### Search over biaxial strain in the (001) plane for the density of AlGa (C2/m)

Calculations with PBEsol in SIESTA 5.4.2 were used to find the biaxial strain in the (001) plane at which the density of AlGa (C2/m) came to 4.74 g/cm³, to within 0.01 g/cm³. Runs were available for 0, +1, +2 and +3 %, and only for these.

The first run, at 0 %, gave 4.79 g/cm³. It is known that stretching a crystal usually lowers its density. With the value too high, +1 % was chosen next and gave 4.74 g/cm³. The result lay within the tolerance of the target, so no further runs were made.